I am looking for a crystal among 14 crystals of space group P-6m2 whose volume per atom is 28.1 Å³, within 1.0 Å³. Each candidate is calculated in turn with rVV10 in Quantum ESPRESSO 7.5.

For all candidates the mean atomic mass is known in advance:

```
candidate  mean atomic mass (u)
BSbN2                     40.15
WMoSe4                    99.28
SiGe2C                    46.34
MoSnS4                    57.15
LaPbPI2                  126.18
VWN2                      65.70
MoTe2                    117.05
GaTlSeS                   96.28
Al2B2SbN3                 29.92
YPbPI2                   116.18
Al2B2P3N                  22.81
ScPbPI2                  107.39
ReSnS4                    72.19
GaN                       41.87
```

Among crystals of space group P-6m2, the mean atomic mass and the volume per atom have mostly risen together in earlier results: where the mean atomic mass is higher, the volume per atom is usually larger. The search uses this as a guide. Starting with BSbN2, the volume per atom is 12.6 Å³. The result is below the target. I turn to a crystal with a higher mean atomic mass, GaTlSeS (96.28 u), which gives 27.1 Å³. With this, the crystal that meets the target of 28.1 Å³ is found, and the search ends.